# Finding the strain along [010] under uniaxial stress at which SnSiO4 (Cc) reaches a target volume per atom

At which strain along [010] under uniaxial stress does the volume per atom of SnSiO4 (Cc) reach 16.128 Å³, within 0.030 Å³? We answer this with r2SCAN calculations in VASP. We can only run the calculation at -1.2, 0, +1.2 and +2.4 %. No other settings are available.

We start at 0 %. The result is 16.296 Å³. With the value too high, and knowing that stretching a crystal usually gives it more volume, we choose -1.2 %. This run gives 16.128 Å³. The result lies within the tolerance of the target value. We stop.